### Finding a suitable maximum zone-centre phonon frequency without LO shift among crystals of space group Cmce

The task was to find which of 13 crystals of space group Cmce had a maximum zone-centre phonon frequency without LO shift of 599.7 cm⁻¹, within 20.0 cm⁻¹. The maximum zone-centre phonon frequency without LO shift was calculated with MACE-MPA-0 in MACE 0.3.16 for one candidate at a time. Earlier calculations had given the mean nearest-neighbour distance for each candidate, as shown in the following table.

| candidate | mean nearest-neighbour distance (Å) |
|---|---|
| LaSO | 2.30 |
| LaSn2 | 3.16 |
| LaTeO | 2.57 |
| RuGe2 | 2.57 |
| Ca2RhO4 | 2.09 |
| Ca2IrO4 | 2.09 |
| Sr2Tl2CuO6 | 2.12 |
| Ga | 2.52 |
| MgHfO3 | 2.08 |
| PtGe2 | 2.60 |
| LaBi2 | 3.23 |
| LuBi2 | 3.19 |
| LaSeO | 2.41 |

Earlier results showed a trend for crystals of space group Cmce: those with a larger mean nearest-neighbour distance mostly had a lower maximum zone-centre phonon frequency without LO shift. This guided which candidate was tried.

I started with LuBi2, which gave 92.3 cm⁻¹. Since the result was below the target, I moved to a smaller mean nearest-neighbour distance and took Sr2Tl2CuO6 (2.12 Å). This gave 577.3 cm⁻¹. To bring the value up, a candidate with a smaller mean nearest-neighbour distance was needed. The choice was MgHfO3, at 2.08 Å, and its result was 672.1 cm⁻¹. To bring the value down, a candidate with a larger mean nearest-neighbour distance was needed. The choice was Ca2RhO4, at 2.09 Å, and its result was 601.8 cm⁻¹. This was the crystal that was being looked for, so the search ended.